The search seeks, among 12 crystals that contain silicon, one with a mean nearest-neighbour distance of 2.39 Å to within 0.01 Å, calculating each candidate in turn with GFN1-xTB in tblite. For each candidate the mean atomic mass is known beforehand:

```
candidate    structure  mean atomic mass (u)
Co4Si3Ge            R3                 49.08
Si3Sn               R3                 50.74
TaSi5Ge6         P-4m2                 63.10
Si5GeC2           Pmm2                 29.63
Si5Ge10Sn         Imm2                 61.59
TaSi3Ge3C           Cm                 61.89
Si4GeSn3            Cm                 67.64
Si12SnPbC2         R3m                 42.93
Hf2TaSi9C12       P31m                 38.95
Si5Sn7              Cm                 80.95
Si4Ge7Sn            Cm                 61.62
SiGe3Sn2            Cm                 80.57
```

Candidates are selected according to a trend among crystals that contain silicon: earlier results show that a higher mean atomic mass mostly goes with a larger mean nearest-neighbour distance.

Starting with Si5GeC2, the result is 2.15 Å. Too low, so the search turns to a higher mean atomic mass, choosing Si3Sn (50.74 u), which gives 2.44 Å. From the last two results, a linear estimate gives a mean atomic mass of about 47.10 u. The closest candidate left is Co4Si3Ge (49.08 u), which gives 2.38 Å. This crystal is therefore the one sought, and the search ends.